## Search for a given ionisation energy among sheets that contain tellurium

The question was which of 11 sheets that contain tellurium had an ionisation energy of 5.05 eV, within 0.02 eV. The ionisation energy was calculated for one candidate at a time with r2SCAN in VASP. The calculations used structures previously relaxed with r2SCAN+rVV10.

Earlier calculations had given the band gap for each candidate, listed in the table below.

```
candidate           form  band gap (eV)
GeSnBi4Te8      2 layers          0.829
Sb4Te3Se3       2 layers          0.342
WTe2        single layer          1.162
SnBiSbTe4       2 layers          0.627
GeSnSb4Te8      2 layers          0.490
WMoTe4          3 layers          1.144
SnTe        single layer          0.946
MoTe4Br         2 layers          1.168
GeBi2Te4    single layer          1.193
SnSb2Te4        2 layers          0.554
PbSb2Te4    single layer          1.018
```

The search was guided by a trend seen earlier for sheets that contain tellurium: where the band gap was larger, the ionisation energy was mostly higher as well.

The first candidate was SnBiSbTe4, whose ionisation energy came out as 4.89 eV. Since the value fell short of the target, the next candidate was GeSnBi4Te8, with a larger band gap of 0.829 eV. Its result was 5.06 eV. The search ended here, since this was the crystal that had been sought.